Finding the biaxial strain in the (110) plane that gives Si4GeC3 (P-43m) a set volume per atom

Find, with SevenNet-0 in SevenNet, the biaxial strain in the (110) plane that gives Si4GeC3 (P-43m) a volume per atom of 12.571 Å³ within 0.020 Å³. Only the settings -3, -2, -1 and 0 % are available for runs.

The first run, at 0 %, gives 12.693 Å³. The value is too high. Since stretching a crystal usually gives it more volume, the next setting is -2 %, which gives 12.436 Å³. A linear estimate puts the target at about -0.9 %, so -1 % is next and gives 12.565 Å³. The target of 12.571 Å³ is met within the tolerance, and the search stops here.

Each run described so far appears below, first to last.

<table>
<tr><th>strain (%)</th><th>volume per atom (Å³)</th></tr>
<tr><td>0</td><td>12.693</td></tr>
<tr><td>-2</td><td>12.436</td></tr>
<tr><td>-1</td><td>12.565</td></tr>
</table>